### Which share of Bi replaced by Mg gives LiBi (P4/mmm) the wanted mean nearest-neighbour distance

At which share of Bi replaced by Mg does LiBi (P4/mmm) have a mean nearest-neighbour distance of 3.169 Å, within 0.009 Å? The calculations below, done with r2SCAN in the unnamed plane-wave code, answer this. Settings other than 0, 25, 50, 75 and 100 % cannot be run.

The first setting is 100 %. The result is 2.971 Å.

With the first run at the limit of the range giving a value that was too low, every remaining setting lies on one side of it. Next in line was 75 %, which gave 2.975 Å.

Since the last step helped but not enough, the next setting is 25 %, which gives 3.167 Å.

The result is within the tolerance. The search is finished after three runs.